I wanted to find, among 9 crystals of three elements, one with a basal-plane Drude plasma energy of 6.84 eV give or take 0.07 eV. Each candidate was calculated in turn with PBEsol in VASP 6.6.1. I collected the Fermi velocity of the candidates from earlier calculations in this table:

```
candidate         mean Fermi velocity (×10⁵ m/s)
In2CuRh (P4/mmm)                             5.7
VAgTe2 (R-3m)                                1.7
TaW2Mo (P4/mmm)                              7.9
FeNi2Au (R-3m)                               3.7
InAg2Sb (P-6m2)                              9.4
AlNiCu2 (R3m)                                5.4
InAu2Sb (P-6m2)                              9.6
AlCuIr2 (P3m1)                               2.8
Ga2SbP (R-3m)                                9.4
```

Earlier results for crystals of three elements suggest that the basal-plane Drude plasma energy is mostly higher when the Fermi velocity is higher. That guided my choice.

First I calculated In2CuRh and got 5.26 eV.

That is too low. The next candidate has a higher Fermi velocity. It is InAg2Sb, at 9.4 ×10⁵ m/s, and it gives 6.88 eV.

This is the one, and the search ends here.